## Search among films with (001) faces for a crystal with the wanted electron affinity

The question is which of 10 films with (001) faces has an electron affinity of 2.45 eV, to within 0.10 eV. The electron affinity is calculated for one candidate at a time with PBEsol in Quantum ESPRESSO. The mean nearest-neighbour distance of each candidate is known from earlier calculations:

```
candidate      crystal structure                   film  mean nearest-neighbour distance (Å)
Al2Ge2O7(001)               C2/c                  9.1 Å                                 1.75
TiO2(001)                   Pnma                  4.5 Å                                 1.85
ScTaO4(001)                 C2/m                 19.5 Å                                 1.93
TiSiO4(001)                 P2/c                  6.7 Å                                 1.79
KI(001)                        –  8 Å, K at the surface                                 3.38
BaSiN2(001)                 Cmce                  3.8 Å                                 1.88
LiBr(001)              rock salt                 10.8 Å                                 2.62
Sc2SnO5(001)                Cmcm                 10.4 Å                                 1.99
Al2O3(001)                  C2/m                 10.9 Å                                 1.77
SiGeN2O(001)                P2_1                 14.4 Å                                 1.70
```

Previous results suggest that, for films with (001) faces, the electron affinity is mostly smaller where the mean nearest-neighbour distance is larger. Candidates are picked with this in mind.

The calculation for Sc2SnO5(001), the first candidate, gives 2.07 eV.

Below target, hence a candidate with a smaller mean nearest-neighbour distance: TiO2(001), with 1.85 Å, giving 4.18 eV.

On a straight line through the last two results, the target would lie at a mean nearest-neighbour distance of roughly 1.96 Å. Among the remaining candidates ScTaO4(001) comes closest, with 1.93 Å. It gives 3.31 eV.

Stopping here. The target was 2.45 eV, and the results together with the guiding rule put the mean nearest-neighbour distance between 1.93 Å and 1.99 Å. No candidate still to be tried falls within that window. The nearest we got was Sc2SnO5(001)'s value of 2.07 eV.